**Adjusting biaxial strain in the (010) plane to reach a chosen volume per atom in TaAs2 (C2/m)**

Goal for TaAs2 (C2/m): find the biaxial strain in the (010) plane that gives a volume per atom of 18.23 Å³, to within 0.03 Å³. Runs are done in VASP at the PW91 level. The available settings are -0.8, 0, +0.8 and +1.6 %, and no others can be run.

First run at 0 %: 18.43 Å³.

So far the value is too high. Known from physics: stretching a crystal usually gives it more volume. Next run uses -0.8 % and gives 18.24 Å³.

That is within the tolerance of the target, so the search stops here.